This section concerns the biaxial strain in the (0001) plane needed for the maximum zone-centre phonon frequency without LO shift of SiC (P6_3mc) to reach 920.5 cm⁻¹, within a tolerance of 1.0 cm⁻¹. I ran PBEsol calculations in Quantum ESPRESSO 7.5 at successive settings. Calculations can be carried out only at the following settings: -1, 0, +1 and +2 %.

My first run used 0 % and gave a value of 910.0 cm⁻¹.

The result is too low, but one point cannot show the direction of change, so I added a run at +2 %. This gave 891.7 cm⁻¹.

A straight line through the last two runs reaches the target at about −1.1 %. The nearest available setting is −1 %, which gave 920.5 cm⁻¹.

With 920.5 cm⁻¹ at −1 %, the target of 920.5 cm⁻¹ is met after three runs in total.